Among 13 phosphorus-doped crystals that contain germanium, we look for one with a substitution energy of 0.50 eV ± 0.02 eV. Candidates are calculated one by one with r2SCAN in GPAW.

Earlier calculations give the distance to the site's neighbours of each candidate:

| candidate | crystal structure | defect | mean distance to neighbours (Å) |
|---|---|---|---|
| SiGe5 | P3m1 | P-doped, cell of 36 atoms | 2.4369 |
| Si2Ge | P3m1 | P-doped, cell of 24 atoms | 2.3606 |
| Si5Ge2 | Imm2 | P-doped, cell of 28 atoms | 2.3492 |
| Si5Ge2C3 | Cm | P-doped, cell of 30 atoms | 1.8396 |
| Si5Ge7 | R3 | P-doped, cell of 24 atoms | 2.3905 |
| Si4Ge | Cm | P-doped, cell of 30 atoms | 2.3633 |
| SiGe | zinc blende | P-doped, cell of 32 atoms | 2.3493 |
| Ge | diamond | P-doped, cell of 32 atoms | 2.4340 |
| ZrHfGe2S2 | P4mm | P-doped, cell of 24 atoms | 2.6851 |
| GeC | P3m1 | P-doped, cell of 30 atoms | 2.2597 |
| Si7Ge | P-43m | P-doped, cell of 32 atoms | 2.3435 |
| Si3GeC2 | I-4m2 | P-doped, cell of 30 atoms | 2.2382 |
| Si3Ge | P2/m | P-doped, cell of 32 atoms | 2.3527 |

The choice follows a trend from earlier results for phosphorus-doped crystals that contain germanium: where the distance to the site's neighbours is larger, the substitution energy is mostly higher as well.

1. The search starts with P-doped Ge, which yields 0.76 eV.
2. Since the value exceeds the target, we pick P-doped Si2Ge, with a smaller distance to the site's neighbours of 2.3606 Å. Its result is 0.40 eV.
3. A straight line through the two latest results reaches the target at a distance to the site's neighbours near 2.3810 Å. P-doped Si5Ge7 has the closest distance to the site's neighbours of the remaining crystals, 2.3905 Å, and yields 0.47 eV.

The search ends without a match. Based on the results so far and the rule guiding the search, the wanted crystal should have a distance to the site's neighbours between 2.3905 Å and 2.4340 Å, but none of the untried candidates falls in that range. The closest result was that of P-doped Si5Ge7, at 0.47 eV.